The task is to find the biaxial strain in the (001) plane for which the volume per atom of InF3 (ReO3 type) equals 17.02 Å³, allowing 0.06 Å³. Runs are done with r2SCAN in VASP 6.6.1. Possible settings for the runs: -3.6, -2.4, -1.2 and 0 % only.

At -1.2 % the result is 17.42 Å³. -3.6 % next, because the value is too high and stretching a crystal usually gives it more volume. Result: 16.67 Å³. The last two runs, joined by a straight line, meet the target at roughly -2.5 %. Using -2.4 %, the nearest available, gives 17.04 Å³. Inside the tolerance, so search finished. Total: three runs.